# Tuning the electron affinity of GeSe (single layer) by biaxial strain in its plane

The biaxial strain in its plane is varied until the calculated electron affinity of GeSe (single layer) comes within 0.004 eV of 3.211 eV. All runs use HSEsol in VASP. These calculations used structures relaxed in advance with PBEsol. Results may be obtained at -2, -1, 0, +1 and +2 %, but not at intermediate or other settings.

The search begins at 0 %, where the result is 3.272 eV. This value is too high, and a single run does not show which way to go. A second run is therefore made at +2 %, giving 3.434 eV. A straight line through the last two runs reaches the target at about -0.8 %. The nearest available setting, -1 %, gives 3.213 eV. This satisfies the tolerance. In total the search comprised three runs.